Searching crystals of space group I-4 for a wanted minimum direct gap

Our question: which of 11 crystals of space group I-4 has a minimum direct gap of 3.0 eV, within 0.1 eV? We calculate the minimum direct gap for one candidate at a time, with PBEsol in GPAW. From earlier calculations, we have the following values of volume per atom.

<table>
<tr><th>candidate</th><th>volume per atom (Å³)</th></tr>
<tr><td>ZnAg2SnS4</td><td>22.28</td></tr>
<tr><td>B2AsPO8</td><td>11.10</td></tr>
<tr><td>YV2BiO8</td><td>12.08</td></tr>
<tr><td>Cr2AgBiO8</td><td>12.23</td></tr>
<tr><td>MgAg2GeTe4</td><td>30.90</td></tr>
<tr><td>ScInCu2S4</td><td>20.58</td></tr>
<tr><td>YNbGe2O8</td><td>10.55</td></tr>
<tr><td>HfZn4SiO8</td><td>12.42</td></tr>
<tr><td>LiZnPSe4</td><td>24.21</td></tr>
<tr><td>Ag2GePbSe4</td><td>27.91</td></tr>
<tr><td>BaSrHfTiO6</td><td>13.15</td></tr>
</table>

We can use a trend seen in crystals of space group I-4. Those with a larger volume per atom mostly have a smaller minimum direct gap. Our first calculation is for Ag2GePbSe4. It gives 1.0 eV. To bring the value up, the next candidate has a smaller volume per atom: BaSrHfTiO6 (13.15 Å³). The result is 2.5 eV. With the result below the target, the search moved to YNbGe2O8, whose volume per atom is smaller at 10.55 Å³, and obtained 3.0 eV. So this is the crystal that matches the target of 3.0 eV. The search ends.